Which of 13 crystals that contain aluminium has a formation energy of -2.505 eV/atom, within 0.100 eV/atom? We calculate the formation energy of one candidate at a time with vdW-DF-cx in SIESTA 5.4.2.

From earlier calculations, the volume per atom of each candidate is known. The values are as follows.

```
candidate            volume per atom (Å³)
Mg7Al (P-6m2)                       22.03
AlIrBi2O6 (P4/mmm)                  11.72
ScAlIn2N4 (Cmmm)                    11.51
CaAl2S4 (spinel)                    21.17
LaAl2BiO6 (P4/nbm)                  10.89
ScAl2 (cubic Laves)                 18.03
AlInO3 (R-3c)                       10.12
AlAu2 (I4/mmm)                      16.48
Al2GaInO6 (R3)                      10.03
Al4SbAs2P (R3m)                     24.35
AlAuO2 (P4/mmm)                     12.51
KAl2TlF8 (Cmmm)                     13.56
Al6Cu2Ru (I4/mmm)                   16.56
```

Earlier data on crystals that contain aluminium suggest that the volume per atom and the formation energy rise together: a larger volume per atom mostly comes with a higher formation energy. The choice of candidates follows this. The search starts with AlAu2. Its formation energy is -0.348 eV/atom. Too high. We turn to Al2GaInO6, whose volume per atom is smaller at 10.03 Å³, and obtain -2.474 eV/atom. This is the crystal the search is after, found after two runs.